**Effect of biaxial strain in the (10-10) plane on the density of Si7Ge9 (P3m1)**

At what biaxial strain in the (10-10) plane does the density of Si7Ge9 (P3m1) come to 4.11 g/cm³, within 0.01 g/cm³? Calculations with Tersoff in LAMMPS answer this. Values exist only at 0, +0.5, +1 and +1.5 %, with no intermediate settings.

Initially, at +1 %, the value is 4.06 g/cm³.

With the current value too low, the search moves to +0.5 %, because stretching a crystal usually lowers its density. This setting gives 4.09 g/cm³.

By a straight line through the two latest runs, the target lies at about +0.17 %, so 0 % is next, giving 4.12 g/cm³.

The target of 4.11 g/cm³ is thus met within the tolerance.